Among 12 crystals of space group Cm, we seek one whose formation energy is -1.264 eV/atom, within 0.100 eV/atom. Calculations with PBEsol in Quantum ESPRESSO 7.5 check the candidates one at a time. Earlier calculations supply one number per candidate: its volume per atom. The table gives these numbers.

```
candidate	volume per atom (Å³)
Y3Sc2GaN6	12.5
In5BP6	22.5
Si5Ge3Sn4	26.6
AlB3PN3	9.9
Zr5Se3S	21.0
La3YO6	15.3
AlIn3Sb4	33.0
HfTi3O8	12.5
AlGa4P4N	18.0
Ge4SnSe5	22.9
Ti5WC3	12.6
Zn2Cd3S5	22.4
```

Earlier results give a useful hint, at least for crystals of space group Cm. The volumes per atom and formation energies mostly move together. So a candidate with a larger volume per atom likely has a higher formation energy. The first candidate is Ge4SnSe5. Its formation energy comes out at -0.272 eV/atom. Too high. La3YO6 has a smaller volume per atom, namely 15.3 Å³, so it comes next. It gives -3.505 eV/atom. A straight line through the last two results puts the target at a volume per atom of about 20.6 Å³. Of the crystals left, Zr5Se3S comes closest, at 21.0 Å³. It gives -1.275 eV/atom. The result is within the tolerance of the target value. This crystal is the answer.